Among 13 crystals that contain titanium, we look for one with a linear thermal expansion coefficient at 300 K of 16.0 ×10⁻⁶/K, within 0.3 ×10⁻⁶/K. Each candidate is calculated in turn, using r2SCAN in VASP.

For reference, the table below lists the bulk modulus of every candidate, taken from earlier calculations.

| candidate | structure | bulk modulus (GPa) |
|---|---|---|
| Ti3GaN4 | Pm-3m | 265.35 |
| TiSi3O8 | Cmmm | 287.90 |
| TiSi3O8 | Pmmm | 282.76 |
| TiGa3N4 | Pm-3m | 230.42 |
| TiAl3N4 | Pm-3m | 276.44 |
| TiSi | Cmcm | 153.84 |
| ScTi | Pmma | 77.05 |
| TiSe | WC type | 123.19 |
| TiO2 | C2/m | 199.50 |
| TiAlN2 | P4/mmm | 278.85 |
| TiS2 | Fd-3m | 53.66 |
| Sc7Ti | P-6m2 | 60.07 |
| Ba2ZrTiO6 | Fm-3m | 171.80 |

For crystals that contain titanium, previous results suggest that the linear thermal expansion coefficient at 300 K is mostly smaller where the bulk modulus is higher. The choice is guided by this. We start with ScTi, whose linear thermal expansion coefficient at 300 K comes out as 7.4 ×10⁻⁶/K. That is too low, so next we take a crystal with a lower bulk modulus: TiS2, whose bulk modulus is 53.66 GPa. It gives 16.0 ×10⁻⁶/K. So this crystal is the answer, matching 16.0 ×10⁻⁶/K closely enough.